# A target bulk modulus among crystals of space group P-43m

Target: a bulk modulus of 78.19 GPa, with a tolerance of 0.90 GPa. Candidates: 10 crystals of space group P-43m. Each is calculated in turn with GFN1-xTB in tblite.

We start from the mean nearest-neighbour distance of each candidate, known from earlier calculations:

```
candidate	mean nearest-neighbour distance (Å)
In3BP4	2.268
Si3Ge5	2.473
Ga4AsP3	2.451
Al4AsP3	2.398
B4AsP3	1.992
Cu3AgCl4	2.413
TaSi3Ge4	2.447
In4AsP3	2.590
NaAg3I4	2.873
SiGe7	2.487
```

Among crystals of space group P-43m, a larger mean nearest-neighbour distance has mostly gone with a lower bulk modulus in earlier results, and this guides which candidate we try.

For B4AsP3, the first crystal calculated, the bulk modulus is 158.91 GPa. That result is too high, so a crystal with a larger mean nearest-neighbour distance comes next: In4AsP3, whose mean nearest-neighbour distance is 2.590 Å. It gives 63.89 GPa. Following a straight line through the last two points, we look for a mean nearest-neighbour distance near 2.500 Å. That leads to SiGe7 (2.487 Å), with a result of 70.39 GPa. The linear estimate from the last two results points to a mean nearest-neighbour distance near 2.363 Å. The nearest remaining crystal is Al4AsP3 (2.398 Å), which gives 69.65 GPa. The result for Al4AsP3 moved away from the target, against the rule of thumb, so the mean nearest-neighbour distance is not all that counts. The search goes on. Because the result is too low, In3BP4 is calculated next. Its mean nearest-neighbour distance of 2.268 Å is smaller, and it yields 79.04 GPa. The value is within the tolerance, so the search ends with this crystal after five runs.